## Candidates from films with (11-20) faces with a target electron affinity

Among 11 films with (11-20) faces, an electron affinity of 2.50 eV (tolerance 0.06 eV) is sought. Each candidate is calculated in turn with PBEsol using GPAW 26.7.0. Structure relaxation was done separately, with r2SCAN, before these calculations.

Earlier calculations give the band gap of each candidate:

```
candidate	crystal structure	film	band gap (eV)
Hg2SeS(11-20)	P3m1	6.4 Å	1.104
Cd2TeSe(11-20)	P3m1	4.4 Å	2.383
KBiS2(11-20)	R-3m	10.4 Å	1.140
Ga3InSb2As2(11-20)	P3m1	6.4 Å	0.458
GaInSbP(11-20)	P3m1	8.4 Å	1.002
Ca3SeS2(11-20)	P-6m2	4.0 Å	2.869
GaInAs2(11-20)	P3m1	8.3 Å	1.281
Hg2TeS(11-20)	R3m	6.6 Å	0.807
ZnCdO2(11-20)	P3m1	5.1 Å	1.082
ZnBeCdSe3(11-20)	P3m1	5.9 Å	2.059
NaYS2(11-20)	R-3m	9.8 Å	1.753
```

In earlier results for films with (11-20) faces, the electron affinity is mostly smaller when the band gap is larger. This is used to choose the next candidate.

Run 1 is Ga3InSb2As2(11-20). Its electron affinity is 4.45 eV.

The value is above the target, so Cd2TeSe(11-20) comes next. Its band gap, 2.383 eV, is larger, and its result is 3.33 eV.

Since the value is above the target, a candidate with a larger band gap follows: Ca3SeS2(11-20), at 2.869 eV. Result: 2.47 eV.

It matches the target of 2.50 eV. Search complete after three runs.